The goal is to find, among 9 crystals of space group Amm2, one with a minimum direct gap of 0.94 eV to within 0.08 eV. We compute the minimum direct gap candidate by candidate, using r2SCAN+rVV10 in the unnamed plane-wave code. Just so it's clear where the structures come from, they had been relaxed with rVV10 beforehand, not with the method used for these values.

Each candidate comes with a known mean atomic mass:

| candidate | mean atomic mass (u) |
|---|---|
| AlBN2 | 16.5 |
| Cd2SeS | 84.0 |
| AlBP2 | 24.9 |
| AlBAs2 | 46.9 |
| ScB2N3 | 18.1 |
| Ge2SeS | 64.1 |
| Pb2SeS | 131.4 |
| AlB2N3 | 15.1 |
| Sn2SeS | 87.1 |

Going by earlier results for crystals of space group Amm2, those whose mean atomic mass is higher mostly have a minimum direct gap that is smaller. That steers the next pick.

The first candidate is AlB2N3, and it gives 2.91 eV.

That is too high, so a crystal with a higher mean atomic mass comes next: Sn2SeS, with a mean atomic mass of 87.1 u. It gives 0.77 eV.

If the change between the last two results were linear, the target would sit at a mean atomic mass of about 81.4 u. Among those left, Cd2SeS is closest at 84.0 u. It gives 0.98 eV.

Here we have it: this crystal is the one we wanted.